This entry seeks the biaxial strain in the (111) plane at which Ge (diamond) has a volume per atom of 23.24 Å³. A deviation of 0.06 Å³ is accepted. The runs use r2SCAN in VASP. The permitted settings are 0, +1, +2 and +3 %. Runs at other settings are not possible.

At 0 % the result is 22.84 Å³. The value so far is too low. It is known that stretching a crystal usually gives it more volume. The next setting is chosen on the side this points to. That setting is +2 %. It gives 23.61 Å³.

Drawing a straight line through the last two results gives about +1.0 %. The closest setting available is +1 %. It yields 23.22 Å³. This value counts as a match for the target of 23.24 Å³. The search ends here.